### Finding the share of O replaced by Se that gives GeO2 (P3_121) a set lattice parameter a

We want to find the share of O replaced by Se at which the lattice parameter a of GeO2 (P3_121) reaches 5.013 Å, within 0.008 Å. We answer this with calculations using r2SCAN in the unnamed plane-wave code. Only the following settings are possible for the runs: 0, 2.08, 4.17 and 16.67 %.

We start at 0 %. The result is 4.988 Å. The search started at one end of the range, and the result was too low. That leaves only the settings on one side. I chose 2.08 % for the next run. The result was 5.015 Å. This is within the tolerance, and the search is finished.